CaMg2S3 (P-3m1): adjusting the share of S replaced by Te to reach a given lattice parameter b

We want to know the share of S replaced by Te for which the lattice parameter b of CaMg2S3 (P-3m1) comes to 3.87 Å within 0.02 Å. Calculations with PBEsol, carried out in the unnamed code, will tell us. You are limited to the settings 0, 16.7, 50, 83.3 and 100 %, and no runs can be made at values in between.

We begin with a run at 50 %, which gives 4.01 Å. Because the result is too high and a single run says nothing about the direction, we add a run at 16.7 %. The result is 3.86 Å. The result is within the accepted tolerance, so we can stop. Interpolated between the runs, the setting for exactly 3.87 Å comes out at around 18.9 %.